For Cs2LaTa2O8 (P4/mmm), we search for the strain along [100] under uniaxial stress that brings the mean nearest-neighbour distance to 2.3125 Å. A result within 0.0004 Å counts as a match. The method is PBE, and the program is VASP. The runs are limited to -1.6, -0.8, 0, +0.8 and +1.6 %.

At +0.8 %, the first run gives 2.3157 Å. The value so far is too high. We know that stretching a crystal usually moves its atoms apart. So the next run used 0 %. It gave 2.3136 Å.

The last change was in the right direction. It was not enough, so we go on to −0.8 %. This gives 2.3115 Å. The search ends without a match. The target is 2.3125 Å. The results for −0.8 % and 0 % lie on either side of it, but neither is close enough. The best is −0.8 %, which gave 2.3115 Å. Linear interpolation puts the target at about −0.42 %.